We want to find the biaxial strain in the (001) plane at which ZrTiTe2Se2 (P2/m) has a volume per atom of 24.62 Å³, give or take 0.04 Å³. The runs use PBE+D3(BJ) in GPAW 26.7.0. Calculations are possible at -2.4, -1.6, -0.8 and 0 %, and at no other settings.

Our first setting is -1.6 %, which gives 23.99 Å³.

Running 0 % next gives 24.60 Å³. This setting was chosen because the value was too low and stretching a crystal usually gives it more volume. This is within the tolerance of the target, so the search stops here.